## Choosing the strain along [001] under uniaxial stress for a set volume per atom in As2H2C9S2Cl2 (P-1)

This search looks for the strain along [001] under uniaxial stress that gives As2H2C9S2Cl2 (P-1) a volume per atom of 15.924 Å³ ± 0.010 Å³. The runs are made with r2SCAN+D3(BJ) in the unnamed code. Runs are possible only at -3, -1.5, 0, +1.5 and +3 %.

At -1.5 %, the first calculation gives 15.886 Å³. So far the value is too low. It is known that stretching a crystal usually gives it more volume. This points to +1.5 % as the next setting. The result is 15.988 Å³. By a straight line through the last two results, the target lies at about -0.4 %. The nearest setting available is 0 %. There the result is 15.928 Å³. This is within the tolerance of the target. The search ends with three runs in total.

All runs are listed below in the order they were made.

| strain (%) | volume per atom (Å³) |
|---|---|
| -1.5 | 15.886 |
| 1.5 | 15.988 |
| 0 | 15.928 |